Calculations with PBEsol in Quantum ESPRESSO 7.5 were used to find the pressure at which GaN (wurtzite) has a c-axis phonon-limited electron mobility at 300 K of 1331.2 cm²/(V s), within 20.0 cm²/(V s). The mobility also draws on other calculations: HSE06 bands from VASP, and GGA electron–phonon couplings from Quantum ESPRESSO. Runs can only be carried out at the following settings: 0, 3, 6, 9 and 12 GPa.

A value of 1510.1 cm²/(V s) was obtained from the first run, at 0 GPa. Since the first run already used an extreme setting and its value came out too high, the search could only continue in one direction. The next run was made at 3 GPa, which gave 1400.8 cm²/(V s). A linear estimate from the last two runs puts the target at about 4.9 GPa, so the nearest setting available, 6 GPa, was used next. It gave 1277.9 cm²/(V s). The search ended without a suitable setting. The results for 3 GPa and 6 GPa, which are neighbours among the available settings, enclose the target of 1331.2 cm²/(V s), yet both lie outside the tolerance. 6 GPa comes closest, at 1277.9 cm²/(V s), and linear interpolation between the two gives about 4.7 GPa for the target.

Below, each of the runs is listed in the order in which it was done.

```
pressure (GPa)  c-axis phonon-limited electron mobility at 300 K (cm²/(V s))
0                                                                     1510.1
3                                                                     1400.8
6                                                                     1277.9
```